### How the pressure controls the mean nearest-neighbour distance of B2PN (P-6m2)

For B2PN (P-6m2), where does the mean nearest-neighbour distance hit 1.6707 Å, to within 0.0006 Å, as we vary the pressure? We find out with LDA in GPAW. Keep in mind, though, that runs are possible at 0, 1.5, 3, 4.5 and 6 GPa and nowhere in between.

Our opening run at 1.5 GPa yields 1.6670 Å. The value so far is too low, and since pressure usually brings the atoms closer together, the next setting to try is 0 GPa, which gives 1.6703 Å. That is close enough, and with two runs made the search is finished.